A target electron affinity among films that contain arsenic

I wanted to find which of 8 films that contain arsenic has an electron affinity of 3.80 eV, within 0.03 eV, calculating the electron affinity for one candidate at a time with PBEsol+D3(BJ) in VASP 6.6.1. I took the structures from an earlier relaxation at the r2SCAN level. For each candidate, the band gap from earlier calculations is as follows.

| candidate | crystal structure | film | band gap (eV) |
|---|---|---|---|
| BeSnAs2(110) | I-42d | 15.8 Å | 0.32 |
| Ga2InSbAs2(100) | Imm2 | 4.2 Å | 1.24 |
| CdSnAs2(110) | I-42d | 6.5 Å | 0.36 |
| AlGa2Sb2As(100) | Imm2 | 4.3 Å | 0.81 |
| AlGa4As5(010) | Cm | 8.1 Å | 1.00 |
| Al4GaAs5(010) | Cm | 8.0 Å | 1.10 |
| Al2GaAs3(11-20) | P3m1 | 4.0 Å | 1.81 |
| CaBe2As2(11-20) | P-3m1 | 7.7 Å | 1.34 |

I guide the choice by a trend seen in earlier results for films that contain arsenic: those with a larger band gap mostly have a smaller electron affinity.

I started with Al4GaAs5(010) and obtained 4.22 eV. To bring the value down, I picked Ga2InSbAs2(100), with a larger band gap (1.24 eV), and got 3.80 eV. For Ga2InSbAs2(100) I obtained 3.80 eV, which meets the target. In total I needed two runs.